### Which share of Al replaced by B gives AlAs (zinc blende) the bulk modulus I want

The question here is which share of Al replaced by B gives AlAs (zinc blende) a bulk modulus of 90 GPa, within 3 GPa. I calculated it with PET-OMAD-S in UPET. Runs are possible at 0, 25, 50, 75 and 100 % and at no other settings.

First run: 0 %, result 67 GPa. The next run uses 50 % and gives 91 GPa. I chose it because the first run, made at the extreme setting, gave a result that was too low, so only settings on one side were left. That is within the tolerance, so the search ends here.